Finding the pressure that gives Si7Ge3Sn4 (R3m) a chosen lattice parameter c

The task is to find the pressure that brings the lattice parameter c of Si7Ge3Sn4 (R3m) to 70.0976 Å, within 0.0600 Å. Each run is a PBEsol calculation in the unnamed code. Runs are available only at 0, 1.5, 3 and 4.5 GPa.

We begin at 0 GPa. The result is 70.9305 Å. At this point the value is too high. A known fact helps here: pressure usually shortens the lattice parameters. It points the search toward 3 GPa. The value for 3 GPa is 70.0803 Å.

That result is close enough to the target of 70.0976 Å. The search stops here. Interpolation gives about 2.94 GPa as the setting for exactly 70.0976 Å.